**Finding a crystal with a set longitudinal speed of sound among crystals that contain barium**

This search asks which of 12 crystals that contain barium has a longitudinal speed of sound of 4.344 km/s, within 0.100 km/s. We calculate the longitudinal speed of sound with MACE-MPA-0 in MACE 0.3.16, one candidate at a time.

The mean atomic mass is available in advance for every candidate and appears in the table below.

```
candidate             mean atomic mass (u)
BaGeO3 (R-3m)                           52
BaSrTiSnO6 (F-43m)                      49
BaSrPb2O6 (Fm-3m)                       74
Ba2Hf3PbO9 (P4/mmm)                     77
BaSr5O6 (P-62m)                         56
Ba2Zr3PbO9 (P4/mmm)                     60
BaSrCuTeO2 (P4/mmm)                     75
BaS (rock salt)                         85
BaCaTa2O6 (P4/mmm)                      64
KBa3Ru2O9 (P6_3/mmc)                    53
Ba2ZrTiO6 (Fm-3m)                       51
Ba10Al10InSb (Pmm2)                     85
```

This trend holds for crystals that contain barium in earlier results: as the mean atomic mass gets higher, the longitudinal speed of sound mostly gets lower. It guides which candidate comes next.

For Ba2ZrTiO6, the first candidate, the calculation yields 6.768 km/s.

Too high, so we choose BaS, whose mean atomic mass is higher at 85 u. Its result is 4.335 km/s.

This crystal reaches the target of 4.344 km/s within the tolerance, and the search stops.